# Crystals that contain oxygen: a search by elastic constant C11

Here we have 10 crystals that contain oxygen, and we look for one with an elastic constant C11 of 234.16 GPa, within 10.00 GPa. The elastic constant C11 is calculated for one candidate at a time with HSE06 in the unnamed plane-wave code.

The table below lists the volume per atom for each candidate, taken from earlier calculations.

| candidate | structure | volume per atom (Å³) |
|---|---|---|
| LuSiO | R-3m | 16.35 |
| SiO2 | I-42d | 15.37 |
| Ca2Ti2O5 | P4/mmm | 12.05 |
| InIrO4 | I4_1md | 11.63 |
| K2O | antifluorite | 21.80 |
| Ba2TaGaO6 | Fm-3m | 13.03 |
| Ca6SiGeO2 | P4/mmm | 20.89 |
| RuO2 | rutile | 10.20 |
| SrPbO3 | cubic perovskite | 14.96 |
| Rb2KTa2NbO9 | P3m1 | 13.17 |

We can use a trend seen in earlier results for crystals that contain oxygen. Those with a larger volume per atom mostly have a lower elastic constant C11, which tells us where to look.

We begin with Ca2Ti2O5, and the result is 347.61 GPa. To bring the value down, we go to a crystal with a larger volume per atom: SiO2, at 15.37 Å³. This gives 94.46 GPa. Following a straight line through the two latest results, we want a volume per atom near 13.54 Å³. Rb2KTa2NbO9, with 13.17 Å³, is the closest one left. It gives 238.41 GPa. We have found our crystal, so the search is finished.